At which thickness of a film with (110) faces does the electron affinity of LiCl (rock salt) come to 1.13 eV, within 0.01 eV? Calculations with r2SCAN in GPAW 26.7.0 answer this. Runs are possible at 3.6, 7.2, 10.7 and 14.3 Å only.

A first run at 7.2 Å returns 1.25 eV. This is above the target. One run does not show which way to move, so a second run follows at 10.7 Å. It gives 1.17 eV. The last step moved the right way but not far enough, so the next run goes further, to 14.3 Å. It gives 1.13 eV. The value falls within the tolerance of the target, which ends the search.